## Searching over the strain along [11-20] under uniaxial stress for a wanted mean nearest-neighbour distance of Ga4Te2SeS (P3m1)

At which strain along [11-20] under uniaxial stress does the mean nearest-neighbour distance of Ga4Te2SeS (P3m1) reach 2.482 Å? We allow a tolerance of 0.001 Å and find the answer with MACE-MPA-0+D3(BJ) calculations in MACE. To answer this, we work with a short list of settings: -2.4, -1.6, -0.8 and 0 %. No other settings can be used for the runs.

To start, we run the calculation at 0 %. It gives 2.485 Å. At this point the result is too high. Here a basic fact helps us: stretching a crystal usually moves its atoms apart. Following it, we choose -0.8 % for the next run and obtain 2.481 Å. This is close enough to the target of 2.482 Å, so the search ends after two runs. Interpolating between our results, we find that the value would be exactly 2.482 Å at about -0.600 %.